For SrTiMnSe4 (Imma) we seek the biaxial strain in the (001) plane that brings its in-plane stress to 1.88 GPa, allowing a tolerance of 0.20 GPa. The calculations are run with PBEsol in VASP. Runs are available at -3, -1.5, +1.5 and +3 % only, so the answer must be sought among these settings.

A first calculation at −3 % yields −2.36 GPa. As the current value is too low and more stretching needs more tensile stress, the search moves to −1.5 %. This gives −1.14 GPa. Not far enough yet, although the direction is right. A run further on, at +1.5 %, returns 1.05 GPa. The straight line through the last pair of points crosses the target at about +2.6 %, so the next run is at +3 %, the nearest setting. It yields 2.01 GPa. This meets the target of 1.88 GPa within the tolerance, and the search ends after four runs.

Below, the runs just described are set out in the order in which they were carried out.

| strain (%) | in-plane stress (GPa) |
|---|---|
| −3 | −2.36 |
| −1.5 | −1.14 |
| 1.5 | 1.05 |
| 3 | 2.01 |